Find which of 14 crystals that contain mercury has a band gap within 0.04 eV of 0.73 eV. Each candidate is calculated in turn, using LDA in GPAW 26.7.0. All structures were first relaxed using r2SCAN. The mean atomic mass, already known for each candidate, is listed below.

| candidate | mean atomic mass (u) |
|---|---|
| HgPbTe2 (P-4m2) | 166 |
| CdHg2TeSeS (Imm2) | 125 |
| Al2Hg3S6 (R3) | 77 |
| ZnHgS2 (R3m) | 83 |
| Cd3HgS4 (Cm) | 83 |
| RbHgBr3 (cubic perovskite) | 105 |
| Hg4TeSe2S (P4/mmm) | 140 |
| Hg3Te2Se (C222_1) | 156 |
| Li4HgP2 (R-3m) | 41 |
| Zn2CdHg3O6 (P3m1) | 78 |
| Mg3HgSe2S2 (Cm) | 62 |
| Ga3InHg2Se8 (C2) | 97 |
| GaInHgSe4 (I-4) | 100 |
| KHgSe (C2/m) | 106 |

We are guided by earlier results for crystals that contain mercury: where the mean atomic mass is higher, the band gap is mostly smaller.

1. We begin with Al2Hg3S6, which gives 1.01 eV.
2. The result is too high, so a crystal with a higher mean atomic mass comes next: GaInHgSe4, with a mean atomic mass of 100 u. It gives 0.68 eV.
3. A straight line through the last two results puts the target at a mean atomic mass of about 97 u. Of those left, Ga3InHg2Se8 is nearest (97 u) and gives 0.72 eV.

This is the crystal we were looking for, so the search ends here.